The question is which of 11 crystals of space group P-43m has a maximum zone-centre phonon frequency without LO shift of 206.7 cm⁻¹, within 20.0 cm⁻¹. Candidates were calculated one after another with PET-OMat-S using UPET. Earlier calculations have provided the bulk modulus for each candidate. These values are given below.

```
candidate  bulk modulus (GPa)
Mg3Cu3Bi4               42.56
Na3CaYTe4               26.19
Si5C3                  158.67
ZnCd3S4                 56.76
Y3BePS4                 71.02
Mg4MoN4                129.42
TiSi3Ge4                63.24
Ca4GeBr4                25.83
Mg3Ag2S4                50.30
AlB3As4                104.05
GaAl3N4                185.98
```

The selection was guided by earlier results for crystals of space group P-43m, in which a higher bulk modulus is mostly accompanied by a higher maximum zone-centre phonon frequency without LO shift.

1. A value of 354.3 cm⁻¹ was obtained for the first candidate, TiSi3Ge4.
2. This result is too high, so a candidate with a lower bulk modulus was taken next: Na3CaYTe4, with a bulk modulus of 26.19 GPa. It gave 216.7 cm⁻¹.

With this, the sought crystal was found after two runs in total.